Looking for the strain along [0001] under uniaxial stress that gives SrSb2O6 (P-31m) a density of 5.49 g/cm³ (within 0.01 g/cm³). Using PBEsol in VASP. We can compute at -3, -2, -1 and 0 % and at no other settings.

First run at 0 %: 5.41 g/cm³. Value too low at this point. Stretching a crystal usually lowers its density, so we try −1 % next. The run gives 5.45 g/cm³. A line through the last two points hits the target near −2.0 %. Closest option is −2 %. Got 5.49 g/cm³. Close enough to 5.49 g/cm³. Search done after three runs.